This record follows a search through 12 crystals that contain carbon for an elastic constant C13 of 40.02 GPa, within 5.00 GPa. Each candidate is calculated in turn with PET-OMat-S, using UPET 0.3.1. The formation energy of each candidate is known from earlier calculations and is listed below.

| candidate | structure | formation energy (eV/atom) |
|---|---|---|
| NbSi2SnC2 | P3m1 | 0.3730 |
| Ta2MoC3 | I4/mmm | −0.3866 |
| TaSi2Ge2C | P3m1 | 0.3025 |
| ScCrInC | P-6m2 | −0.2770 |
| Ta5Al2C3 | R-3m | −0.5818 |
| Nb2SiC | R-3m | −0.4134 |
| Hf8Al4CN3 | P-3m1 | −1.0117 |
| Ti3V2C2N3 | R3m | −1.2021 |
| ZrMoCN | P3m1 | −0.7458 |
| Ge4C | I-4m2 | 0.4163 |
| CaTiB4C4 | P4/m | −0.2399 |
| GePb2C | P6_3mc | 0.9844 |

In earlier results for crystals that contain carbon, the elastic constant C13 was mostly lower when the formation energy was higher. The next candidate is chosen with this in mind.

We start with ZrMoCN. Its elastic constant C13 is 155.64 GPa. The result lies above the target, so the search moves to a higher formation energy. NbSi2SnC2, at 0.3730 eV/atom, gives 80.82 GPa. A linear estimate from the last two results points to a formation energy of about 0.9831 eV/atom. The closest candidate left is GePb2C, at 0.9844 eV/atom. It gives 38.88 GPa. That matches the target of 40.02 GPa, so this crystal is the one sought.